The aim of this part of the work was to locate the biaxial strain in the (001) plane for which the density of Ta3Nb3CN5 (Cm) equals 11.60 g/cm³ within a tolerance of 0.02 g/cm³. The calculations were carried out with MACE-MPA-0 in MACE. Since runs are possible only at -1.6, -0.8, 0, +0.8 and +1.6 %, the answer is restricted to these values.

The first calculation, at +0.8 %, gives 11.37 g/cm³. It is known that stretching a crystal usually lowers its density. As the current result was too low, this pointed to -0.8 % as the next setting, and the run there gave 11.60 g/cm³. This value lies within the tolerance, so the search was complete after two runs.